The search described here concerns the biaxial strain in the (11-20) plane at which the volume per atom of YScIn2N4 (P3m1) attains 15.705 Å³, allowing a deviation of 0.040 Å³. It relies on calculations with r2SCAN, run in VASP. Results can be obtained at -3, -1.5, 0, +1.5 and +3 %, and at no other settings.

A first calculation is carried out at 0 % and returns 15.827 Å³. The result so far is too high. The relation that stretching a crystal usually gives it more volume determines the side on which the search continues, and the calculation at -3 % yields 15.419 Å³. Drawing a straight line through the two most recent runs gives an estimate of about -0.9 %. Of the available settings, -1.5 % lies nearest, and the run there gives 15.614 Å³. Between the neighbouring settings -1.5 % and 0 % the computed value passes through the target of 15.705 Å³, but neither calculation comes within the tolerance. The best available result is that of -1.5 %, at 15.614 Å³, while a linear estimate between the two places the target near -0.9 %.